We search 12 crystals of 5 elements for a mean nearest-neighbour distance of 2.314 Å, within 0.040 Å, calculating one candidate after another with PET-MAD-S 1.6 in UPET 0.3.1.

Listed below is the known mean atomic mass for each of the candidates.

| candidate | structure | mean atomic mass (u) |
|---|---|---|
| ZrHfTiGeO8 | I-4 | 43.18 |
| TiZnCu2Se2S2 | Fmm2 | 57.80 |
| Zn3Cd3Te4SeS | Pm | 96.23 |
| KCdCO3F | P-6m2 | 32.93 |
| AlGaIn2As2N2 | Pc | 63.03 |
| Y2ScAlGa4N8 | P3m1 | 40.04 |
| Mg5HgTe2Se3S | Cm | 70.52 |
| BaSrHfTiO6 | Cm | 54.73 |
| YScGaInN4 | P2/m | 46.80 |
| CsKAgSbCl6 | P4/nmm | 61.43 |
| Sn2Pb4TeSe2S3 | Cm | 120.66 |
| TiTaVWC2 | Pm | 81.27 |

Earlier results for crystals of 5 elements show that those with a higher mean atomic mass mostly have a larger mean nearest-neighbour distance. We use this to choose the next candidate.

We start with KCdCO3F: 1.761 Å. The result falls short, so we pick Mg5HgTe2Se3S, whose mean atomic mass is higher at 70.52 u. We get 2.598 Å. Fit a straight line to the last two results and the target falls at a mean atomic mass of roughly 57.77 u. We take TiZnCu2Se2S2, with 57.80 u, and get 2.321 Å. That matches the target 2.314 Å within the tolerance, so this is the crystal we wanted.